**Finding the biaxial strain in the (010) plane that gives W3MoO12 (Pmm2) the in-plane stress I want**

The aim is to locate the biaxial strain in the (010) plane for which the in-plane stress of W3MoO12 (Pmm2) comes to 2.170 GPa within 0.200 GPa, using r2SCAN in VASP 6.6.1. Only -1, -0.5, +0.5 and +1 % are available as settings for the runs.

A first calculation at +0.5 % comes out at 1.127 GPa. The value so far is too low, and since more stretching needs more tensile stress, the next setting to try is +1 %, which gives 2.203 GPa. This is close enough to the target of 2.170 GPa, and the search ends after two runs. If the value is to be 2.170 GPa exactly, interpolation between the runs gives about +0.985 %.